We look for a crystal with a band gap of 0.37 eV, allowing 0.02 eV. There are 8 candidates, all crystals of space group P6_3/m. The calculations use PBEsol in GPAW, one candidate at a time.

Each candidate has a known mean nearest-neighbour distance from earlier calculations. See the table.

| candidate | mean nearest-neighbour distance (Å) |
|---|---|
| Sn3N4 | 2.026 |
| KMo3Te3 | 2.840 |
| InMo3Te3 | 2.821 |
| Nb3Se4 | 2.586 |
| RbMo3Te3 | 2.857 |
| Fe2Se3O9 | 1.750 |
| Sr3AlN3 | 2.146 |
| Sr3InN3 | 2.317 |

Earlier results for crystals of space group P6_3/m help here. In these, the band gap is mostly smaller when the mean nearest-neighbour distance is larger.

First candidate: InMo3Te3. Result: 0.00 eV. That is too low. So a crystal with a smaller mean nearest-neighbour distance is next: Sn3N4, with 2.026 Å. It gives 0.15 eV. Too low. Next is Fe2Se3O9, whose mean nearest-neighbour distance is smaller (1.750 Å). The result is 0.38 eV. So this is the crystal we wanted. It meets 0.37 eV.